For Ta2Nb3C5 (R-3m), I searched for the biaxial strain in the (0001) plane that gives a density of 10.126 g/cm³ within 0.010 g/cm³, using calculations with PET-OMat-S in UPET. I could only run the calculations at -1, -0.5, 0, +0.5 and +1 %.

I started at 0 % and got 10.247 g/cm³. The value so far was too high. Since stretching a crystal usually lowers its density, I moved to +0.5 %, which gave 10.189 g/cm³. A straight line through the last two runs reaches the target at about +1.04 %. The nearest setting I could use was +1 %, and it gave 10.131 g/cm³. Because this result is within the tolerance of the target, I did not need any further runs.

I have collected every run in the following table, keeping the order in which they were done.

| strain (%) | density (g/cm³) |
|---|---|
| 0 | 10.247 |
| 0.5 | 10.189 |
| 1 | 10.131 |